Our question: at what pressure does the change in volume per atom of CaS (rock salt) reach −2.44 %, within 0.30 %? We answer it with PBEsol calculations in Quantum ESPRESSO 7.5. The available settings are 1, 2, 3 and 4 GPa. No values in between can be computed here.

Run one, at 1 GPa, gives −1.56 %.

We started at the extreme setting. The value was too high. So we can only move in one direction, and 3 GPa comes next. It gives −4.33 %.

From a straight line through the last two results, we expect the target near 1.6 GPa. The nearest setting on offer is 2 GPa. There we get −2.99 %.

None of the settings gives a result within the tolerance. The target of −2.44 % is bracketed by the neighbours 1 GPa and 2 GPa. Of these, 2 GPa comes closest, with −2.99 %. If we join the two results by a straight line, the target sits at about 1.6 GPa.